Calculations with PET-OMat-S in UPET 0.3.1 are used to track down the share of Te replaced by Se at which the volume per atom of SnPbTe2 (P4/mmm) comes to 33.3 Å³, allowing a margin of 0.3 Å³. Runs are available at 0, 25, 50, 75 and 100 % and at no other settings.

Starting at 50 %, the calculation returns 31.8 Å³. Since the value is too low and the direction is not yet known, a second run is made at 0 %. It yields 34.3 Å³. On a linear estimate, the target lies at about 20 %. The nearest setting that can be used is 25 %, and it gives 33.1 Å³. With that, the target of 33.3 Å³ is met within the tolerance, and three runs turned out to be enough.

Gathered in one place, the runs look like this, listed from first to last.

```
share replaced (%)	volume per atom (Å³)
50	31.8
0	34.3
25	33.1
```